This study identifies, by calculation, the pressure required for the lattice parameter c of HfNbGe2O8 (P-4m2) to equal 10.6577 Å within 0.0080 Å. All runs use MACE-MPA-0 as implemented in MACE 0.3.16. The settings considered here are limited to 0, 1.5, 3 and 4.5 GPa.

Starting at 0 GPa, we obtain 10.7612 Å. The result to date is too high. It is established that pressure usually shortens the lattice parameters, so the search continues with 3 GPa, for which a value of 10.6536 Å is obtained. The result agrees with 10.6577 Å to within the tolerance, so the search ends here, after two runs in total. Interpolating between the calculated points, the target of 10.6577 Å itself would be attained at about 2.89 GPa.